The question is at which pressure the lattice parameter a of Cu3Ag3Sn2 (R3m) equals 4.538 Å, to within 0.004 Å. It is answered by PET-OMat-S calculations carried out in UPET 0.3.1. Runs are available only at the following settings: 0, 1.5, 3, 4.5 and 6 GPa.

First run: setting 0 GPa, result 4.585 Å. Because pressure usually shortens the lattice parameters, and the value obtained so far is too high, the search moves to 3 GPa. This run gives 4.539 Å. This meets the target within the tolerance, which concludes the search.